Finding the biaxial strain in the (0001) plane that gives WS2 (R3m) a chosen volume per atom

Question: at which biaxial strain in the (0001) plane does the volume per atom of WS2 (R3m) reach 17.0 Å³, within 0.1 Å³? Calculations with PBE+D3(BJ) in VASP answer it. Runs are possible only at the following settings: -4.5, -3, -1.5 and 0 %.

First run: −4.5 %, giving 16.2 Å³. So far the value is too low, and stretching a crystal usually gives it more volume. Hence the next run uses −3 %. Result: 16.6 Å³.

A linear estimate from the last two runs gives about −1.5 %. The next run uses the nearest setting, −1.5 %, and gives 17.0 Å³. The target 17.0 Å³ is met within the tolerance, and the search ends.

The table lists every run, in order of execution.

```
strain (%)  volume per atom (Å³)
−4.5                        16.2
−3                          16.6
−1.5                        17.0
```